# Choosing the biaxial strain in the (001) plane to tune the effective electron mass of NaV4SbO12 (P-1)

Using VASP 6.6.1 and PBEsol, we sought the biaxial strain in the (001) plane at which the effective electron mass of NaV4SbO12 (P-1) comes to 3.045 mₑ, with a tolerance of 0.030 mₑ. We can run at 0, +1, +2 and +3 % and at no other setting.

At 0 %, the starting value is 3.612 mₑ. With the first run at an extreme setting and its value too high, the search can only continue to one side. +2 % gives 3.181 mₑ.

A linear estimate from the last two runs puts the target at about +2.6 %, so we run the closest setting, +3 %, and get 3.038 mₑ. This lies close enough to the target of 3.045 mₑ, and the search is complete after three runs.